This entry records a search for the strain along [110] under uniaxial stress that brings the density of Cr3Fe3Ni2C2 (P-4m2) to 7.25 g/cm³, with a tolerance of 0.01 g/cm³. Each run uses PET-OMat-S in UPET. Results can only be obtained for -1.6, -0.8, 0, +0.8 and +1.6 %.

A first run at +1.6 % yields 7.22 g/cm³. At this stage the result is too low. It is known that stretching a crystal usually lowers its density, so the search moved to 0 %, which gave 7.28 g/cm³.

A straight line through the last two runs reaches the target at about +0.80 %. The nearest available setting is +0.8 %, which gives 7.25 g/cm³. That is close enough to the target of 7.25 g/cm³, and the search stops after three runs.